**Searching crystals that contain phosphorus for a target density**

The aim is to identify one of 12 crystals that contain phosphorus with a density of 4.23 g/cm³, accurate to 0.10 g/cm³, and PBE calculations in SIESTA are carried out candidate by candidate. Each candidate's mean atomic mass, known from the outset, is collected in the table that follows.

| candidate | structure | mean atomic mass (u) |
|---|---|---|
| CaLi2MgP2O8 | P-3 | 19.16 |
| Sr2Tl2PN | Pmmm | 104.83 |
| Ti2PI | P-6m2 | 63.40 |
| Ga5AsP4 | Imm2 | 54.74 |
| MgIn2SbP | P6_3mc | 81.34 |
| AlGa2TlP4 | Pm | 61.84 |
| Al5Sb2P3 | Cm | 47.14 |
| Rb2Zr2Au2PN3 | Fmm2 | 82.03 |
| AlGa3P4 | R3m | 45.01 |
| LiMnPO4 | I-4 | 22.41 |
| Ga2AsP | P-4m2 | 61.34 |
| Ga4SbP3 | Amm2 | 61.70 |

Earlier results for crystals that contain phosphorus point to a common trend: where the mean atomic mass is higher, the density is mostly higher as well. This relation guided the choice of candidates.

The first candidate is AlGa3P4, whose density comes out as 3.53 g/cm³.

Since the target is undershot, the next candidate is AlGa2TlP4, whose mean atomic mass is higher at 61.84 u, and it returns 4.48 g/cm³.

Drawing a straight line through the two most recent results places the target at a mean atomic mass of roughly 57.41 u, which leads to Ga5AsP4 (54.74 u) and a result of 4.18 g/cm³.

The crystal thus satisfies the requirement, and the search concluded after three runs.